At what biaxial strain in the (010) plane is the maximum zone-centre phonon frequency without LO shift of MgZn2CdO4 (Pm) equal to 591.8 cm⁻¹, within 1.0 cm⁻¹? We settle this with PBEsol calculations in VASP. Keep in mind that the runs are limited to -1, 0, +1 and +2 %.

The first run, at 0 %, gives 585.9 cm⁻¹.

Too low so far. A second run at +2 %, to learn the direction, gives 568.2 cm⁻¹.

A straight line through the last two runs reaches the target at about -0.7 %. The nearest available setting is -1 %, and it gives 592.4 cm⁻¹.

This lands close enough to 591.8 cm⁻¹, and we stop.

All runs so far, listed in the order they were done:

<table>
<tr><th>strain (%)</th><th>max. phonon at Γ, no LO shift (cm⁻¹)</th></tr>
<tr><td>0</td><td>585.9</td></tr>
<tr><td>2</td><td>568.2</td></tr>
<tr><td>-1</td><td>592.4</td></tr>
</table>